# Matching a wanted minimum direct gap within crystals of four elements

I wanted to find, among 9 crystals of four elements, one with a minimum direct gap of 0.743 eV give or take 0.100 eV. Each candidate was calculated in turn with WC in GPAW. The structures were relaxed beforehand with r2SCAN, not with the method used for these values. These are the candidates and their mean atomic mass, which I already had.

| candidate | structure | mean atomic mass (u) |
|---|---|---|
| Mg2ScNbO6 | P4/mmm | 28.2 |
| HfTiPb2O6 | P4/mmm | 73.7 |
| SiGeN2O | P2_1 | 28.9 |
| CaZrNi2Sb2 | R3m | 82.0 |
| NbVAg2O6 | Fm-3m | 45.6 |
| SrPt2PbO6 | P-6m2 | 78.1 |
| KCSN | Pbcm | 24.3 |
| TaNb2AsO10 | Pm | 43.0 |
| Sr2TiSnO6 | P4/mmm | 43.8 |

Among crystals of four elements, a higher mean atomic mass has mostly gone with a smaller minimum direct gap in earlier results. I relied on that when picking candidates.

1. The first run, on SiGeN2O, gives 3.904 eV.
2. This is too high, so a crystal with a higher mean atomic mass is next: CaZrNi2Sb2, with 82.0 u. It gives 0.777 eV.

This crystal is the one I was searching for.